The question is at which strain along [0001] under uniaxial stress the transverse strain of NbAl5 (P6_322) reaches -0.44 %, to within 0.05 %. Calculations with VASP at the AM05 level are used to answer it. Calculations are, however, available only at -1.6, -0.8, +0.8 and +1.6 %, so the answer must be drawn from these settings alone.

The first run, at -0.8 %, gives 0.28 %. Because a crystal that is stretched in one direction usually shrinks across it, a value that is too high indicates which side of the range to explore. The next run, at +0.8 %, yields -0.26 %. A linear estimate from the last two points places the target near +1.33 %, so the next run is at +1.6 %, the closest setting available. It gives -0.47 %. The result lies within the tolerance, so no further runs are needed.